It was to be found at which biaxial strain in the (010) plane the volume per atom of Nb2WMoSe8 (Pmm2) comes to 20.81 Å³, within 0.03 Å³. For this, calculations were run with rev-vdW-DF2 in VASP. No runs can be made at settings other than -1, -0.5, 0, +0.5 and +1 %.

The search was started at 0 %, where 21.17 Å³ was obtained. Because the result so far was too high and stretching a crystal usually gives it more volume, -0.5 % was chosen next. It gave 20.98 Å³. By a linear estimate through the last two runs, about -0.95 % would be needed. At -1 %, the nearest setting available, 20.82 Å³ was obtained. With this result the target of 20.81 Å³ is reached within the tolerance, and the search was ended after three runs.